Using PBE in VASP, I calculate the mean nearest-neighbour distance of 11 crystals that contain antimony one at a time until one gives 2.443 Å within 0.020 Å.

For all candidates, the mean atomic mass is known in advance:

| candidate | structure | mean atomic mass (u) |
|---|---|---|
| InCu2Sb | Pmma | 90.92 |
| YFe2Sb2 | I4/mmm | 88.82 |
| GeSb2Te4 | I-4m2 | 118.08 |
| In4AuSb5 | Cm | 126.50 |
| Al3SbP2 | Cc | 44.11 |
| GaInSb2 | R-3m | 107.02 |
| AlGa2In2Sb5 | Cm | 100.49 |
| Ga4Sb3As | P-43m | 89.89 |
| Ga4Sb2AsP | Pm | 78.54 |
| K2Mg2SbP | P3m1 | 46.59 |
| PdSb | NiAs type | 114.09 |

My choice was guided by earlier results for crystals that contain antimony. In these, a higher mean atomic mass mostly comes with a larger mean nearest-neighbour distance.

My first calculation is for In4AuSb5 and gives 2.801 Å.

That is too high, so I take a crystal with a lower mean atomic mass next: Ga4Sb2AsP, with 78.54 u. It gives 2.489 Å.

Too high, so next comes K2Mg2SbP with a lower mean atomic mass of 46.59 u, giving 2.926 Å.

The result for K2Mg2SbP moved away from the target, against the rule of thumb, so the mean atomic mass is not all that counts. I continue the search. To bring the value down, I pick Al3SbP2, with a lower mean atomic mass (44.11 u), and get 2.431 Å.

With this result, the search is complete. This is the crystal I was after.